Finding the pressure at which GeTe (R3m) reaches a set lattice parameter a

At which pressure does the lattice parameter a of GeTe (R3m) reach 4.194 Å, within 0.002 Å? We answer this with PBE calculations in CP2K. Only the settings 0, 0.5, 1 and 2 GPa are available, so the search is limited to these values.

First setting: 0 GPa. Result: 4.238 Å. So far the result is too high. We know that pressure usually shortens the lattice parameters, so the next run uses 1 GPa. It gives 4.216 Å. The linear estimate from the last two runs puts the target near 2.00 GPa. We run at 2 GPa, the closest setting available, and get 4.194 Å. This meets the target of 4.194 Å within the tolerance. The search is complete.